# Selection of crystals of space group F-43m by density

The aim was to find which of 11 crystals of space group F-43m had a density of 4.73 g/cm³, within 0.20 g/cm³. The density was calculated for one candidate at a time with PET-OMAD-S in UPET 0.3.1. The mean atomic mass of every candidate was already known and is listed below.

| candidate | mean atomic mass (u) |
|---|---|
| MgAgHgSn | 112.87 |
| AlAgRuW | 104.94 |
| CsKSiF6 | 34.90 |
| MgZnAgSn | 79.07 |
| Li2HgSn | 83.30 |
| MgSc4ZnS8 | 37.57 |
| Na2LiPb | 65.03 |
| CsKLaAgCl6 | 63.15 |
| MgIn4CdSe8 | 87.70 |
| BaNaTiBiO6 | 51.32 |
| Na2HgSn | 91.32 |

Candidates were chosen using a trend seen in earlier results for crystals of space group F-43m, where a higher mean atomic mass mostly came with a higher density.

The first calculation, for Na2LiPb, gave a density of 4.36 g/cm³. The value fell short of the target, so the search moved to a higher mean atomic mass, taking Li2HgSn (83.30 u). It gave 7.30 g/cm³. To bring the value down, a lower mean atomic mass was needed. MgZnAgSn, with a mean atomic mass of 79.07 u, came next and gave 6.87 g/cm³. The search closed without a result. From the values obtained and the rule that guided the choice of candidates, the mean atomic mass sought lay between 65.03 u and 79.07 u. Of the candidates still untried, none fell between these limits. Among the crystals computed, Na2LiPb was closest, at 4.36 g/cm³.